At which biaxial strain in the (001) plane does the band gap of Sc3AlGaN5 (I4mm) reach 0.221 eV, within 0.004 eV? Calculations with PBEsol in VASP answer this. Values are available at -1.5, -0.75, 0, +0.75 and +1.5 %. Other settings have no entries.

At −0.75 %, the first run gives 0.202 eV. Too low. A single run gives no direction, so we try −1.5 %. The result is 0.177 eV. A linear estimate places the target at about −0.18 %. So the next run is at 0 %, which gives 0.222 eV. This matches the target of 0.221 eV within the tolerance. The search stops after three runs.